Searching crystals that contain tungsten for a target formation energy

Here we go through 10 crystals that contain tungsten, calculating the formation energy of one at a time with PBE+D3(BJ) in VASP, until one reaches -0.852 eV/atom within 0.030 eV/atom.

Here are the mean nearest-neighbour distances of the candidates, from calculations done before.

```json
[
  {"candidate": "W4Te5Se3", "structure": "Pm", "mean nearest-neighbour distance (Å)": 2.663},
  {"candidate": "W2SeS3", "structure": "P3m1", "mean nearest-neighbour distance (Å)": 2.430},
  {"candidate": "W2TeSe3", "structure": "Pmm2", "mean nearest-neighbour distance (Å)": 2.567},
  {"candidate": "WMo3Te8", "structure": "Pm", "mean nearest-neighbour distance (Å)": 2.734},
  {"candidate": "VW3Se8", "structure": "P3m1", "mean nearest-neighbour distance (Å)": 2.521},
  {"candidate": "NbWSe4", "structure": "P-6m2", "mean nearest-neighbour distance (Å)": 2.565},
  {"candidate": "WMoSn2S8", "structure": "Pmm2", "mean nearest-neighbour distance (Å)": 2.436},
  {"candidate": "W3SnTe2Se6", "structure": "Pm", "mean nearest-neighbour distance (Å)": 2.588},
  {"candidate": "WAsBr", "structure": "P3m1", "mean nearest-neighbour distance (Å)": 2.595},
  {"candidate": "NbWS4", "structure": "P-6m2", "mean nearest-neighbour distance (Å)": 2.435}
]
```

The choice is guided by a trend seen in earlier results for crystals that contain tungsten: a larger mean nearest-neighbour distance mostly means a higher formation energy. The search begins with WMoSn2S8. Its calculated formation energy is -0.431 eV/atom. We need a lower value, so we choose W2SeS3 with its smaller mean nearest-neighbour distance of 2.430 Å. It gives -0.842 eV/atom. This crystal is the one we were looking for.